For MnCoNiW (Fmmm) I looked for the biaxial strain in the (001) plane that gives a density of 12.740 g/cm³, accepting a deviation of up to 0.030 g/cm³. The calculations were done with r2SCAN in the unnamed code. My runs are limited to -1.5, -0.75, 0, +0.75 and +1.5 %.

My first setting was -1.5 %, which gives 13.006 g/cm³. The value so far is too high. Since stretching a crystal usually lowers its density, I moved to -0.75 %, which gave 12.875 g/cm³. From the last two runs, a linear estimate points to about +0.02 %, so I chose 0 % as the nearest available setting. It gives 12.740 g/cm³. The result is within tolerance of the target, so no further runs are needed. Total: three runs.